Target: a lattice parameter a of 2.7437 Å for Ag (hcp), within 0.0200 Å. Variable: share of Ag replaced by Cu. Method: EAM in LAMMPS. The calculations can be done at 0, 25, 50, 87.5 and 100 % and at no other setting.

Start at 25 %. Result: 2.8180 Å. This is too high. One run does not show the direction. A second run at 0 % gives 2.8963 Å.

The last two runs define a straight line. It hits the target near 49 %. The run at 50 %, the nearest setting, gives 2.7476 Å. This lies within the tolerance. The search ends.